Using PET-OMat-S in UPET 0.3.1, we looked for the biaxial strain in the (0001) plane at which the volume per atom of ZrHfN2 (P-6m2) comes to 11.96 Å³, allowing a deviation of 0.03 Å³. The available runs are restricted to -1.6, -0.8, 0, +0.8 and +1.6 %, and intermediate settings were not computed.

The first run, at +1.6 %, gives 12.23 Å³. It is known that stretching a crystal usually gives it more volume. As the value so far is too high, the search turned to +0.8 %, where the result was 12.08 Å³.

A linear estimate from the last two runs points to about +0.16 %. We used 0 %, as near to this as possible, and found 11.94 Å³. That is close enough to the target, 11.96 Å³, and the search stops here after three runs.